The question was at which biaxial strain in the (11-20) plane the mean nearest-neighbour distance of In7Te10 (R32) would reach 2.7947 Å, within 0.0010 Å, and we answered it with PET-MAD-S 1.6 calculations in UPET 0.3.1. Only the settings -2.4, -1.2, 0, +1.2 and +2.4 % are admissible for the calculations.

We opened with a run at 0 %. It returned 2.7893 Å. Since stretching a crystal usually moves its atoms apart, and our value was too low, we went to +2.4 % next. It came out at 2.7986 Å. Going by a straight line through the two latest results, the target sat at roughly +1.4 %. The closest setting on offer was +1.2 %, which came out at 2.7941 Å. That landed within the tolerance, which ended the search.